This search goes through 8 crystals of space group Imm2 that contain tin to find a Debye temperature of 373.62 K, within 6.00 K. One candidate is calculated at a time, using MACE-MPA-0+D3(BJ) in MACE 0.3.16. Earlier calculations give the volume per atom for each candidate, as listed below.

```
candidate     volume per atom (Å³)
HfTiSn2O8                     12.0
Ge3Sn3N8                      11.6
Mg2Zn2SiSnO8                  10.8
Si2SnCO8                      10.4
SiGeSn2O8                     10.5
SiGe2SnO8                      9.8
Mg6SiGeSn                     22.0
HfTi2SnO8                     11.5
```

For crystals of space group Imm2 that contain tin, earlier results show that the Debye temperature is mostly lower where the volume per atom is larger. This helps in choosing which candidate to try. For a start, HfTiSn2O8 is taken. Its Debye temperature is 526.99 K. That is too high, so the next candidate has a larger volume per atom: Mg6SiGeSn, with 22.0 Å³. It gives 373.94 K. This crystal meets the target, which ends the search after two runs.